The aim is to identify, among 11 crystals that contain silicon, one with an effective electron mass of 0.66 mₑ within 0.05 mₑ. The candidates are calculated one after the other with PBEsol in VASP.

The table below lists the minimum direct gap of the candidates, as obtained in earlier calculations.

```
candidate	minimum direct gap (eV)
Na2CdSiS4 (I-42m)	2.406
SiGe6O8 (F-43m)	2.450
Hf4Ti2SiGeO16 (P-4m2)	3.851
AlCuSi2O6 (C2/c)	2.775
Zr3Si3N8 (P31c)	2.197
WSiSn2O8 (R3m)	2.061
Si2GeN4 (Imma)	1.836
Zn4SiGeO8 (I-4)	2.389
Os2Si3 (P-4c2)	0.774
HfSiO4 (I4_1md)	3.260
SiGe2PbO8 (Cmmm)	0.713
```

The choice is guided by a trend seen in earlier results for crystals that contain silicon: among them, a larger minimum direct gap mostly goes with a larger effective electron mass.

As the first candidate, Na2CdSiS4 is taken. Its effective electron mass comes out as 0.26 mₑ.

Since the value falls short of the target, a candidate with a larger minimum direct gap is chosen, namely HfSiO4 (3.260 eV). The calculation yields 1.30 mₑ.

A straight line through the last two points meets the target at a minimum direct gap of about 2.734 eV. The candidate nearest to this among those left is AlCuSi2O6 (2.775 eV), which gives 0.66 mₑ.

This crystal meets the target of 0.66 mₑ within the tolerance and is thus the one that was sought. The search required three runs.